The aim was to find the strain along [110] under uniaxial stress at which the product of resistivity and mean free path of CoSi2 (fluorite) came to 9.28 ×10⁻¹⁶ Ω m², within 0.01 ×10⁻¹⁶ Ω m². The runs used PBEsol in VASP 6.6.1. Only a fixed set of settings was available for the simulations: -1, 0, +1 and +2 %.

The first run, at +1 %, gave 9.23 ×10⁻¹⁶ Ω m².

The first value was too low. Without knowing which way to move, we ran a second calculation at +2 %, which gave 9.28 ×10⁻¹⁶ Ω m².

The value was within the tolerance of the target, which ended the search after two runs.